Which share of O replaced by Se gives GeO2 (P3_121) the wanted lattice parameter c

The question is at which share of O replaced by Se the lattice parameter c of GeO2 (P3_121) reaches 5.743 Å, within 0.008 Å. I answered it with PBEsol calculations in the unnamed code. Calculations can only be done at 0, 2.08, 4.17 and 16.67 %.

The first run, at 0 %, gives 5.692 Å. The first result, taken at the outermost setting, was under the target. The search can only move one way from there, so 2.08 % followed, giving 5.720 Å. From the last two runs, a linear estimate lands at about 3.8 %. At 4.17 %, the closest setting available, the result is 5.741 Å. That meets the target of 5.743 Å: at 4.17 % the value is 5.741 Å, after three runs in total.